At which strain along [0001] under uniaxial stress does the uniaxial stress of GaIn3O6 (R3) reach 2.005 GPa, within 0.400 GPa? We answer this with PBE calculations in VASP. Runs can be performed at -2.4, -1.2, +1.2 and +2.4 %, but not at any intermediate setting.

We start at -2.4 %, which gives -4.038 GPa. So far the value is too low. We know that more stretching needs more tensile stress, so the search continues with +1.2 % and obtains 2.002 GPa. The run at +1.2 % gives 2.002 GPa and meets the target, so the search ends after two runs.